The task is to find the pressure at which WS2 (2H-MoS2 type) has a width of the top valence band of 1.88 eV, give or take 0.02 eV. We use PBE+D3(BJ) in the unnamed plane-wave code and try one setting after another. Only -2, -1, 0 and 9 GPa are available as settings for the runs, and any answer must be chosen from among them.

We begin with a first run at 9 GPa, which gives 2.17 eV. Since the first run sat at the edge of the available settings and its value was too high, all remaining candidates lie on one side. Of these, 0 GPa comes next, and it gives 1.88 eV. That result is close enough to the target, 1.88 eV, and the search ends after two runs.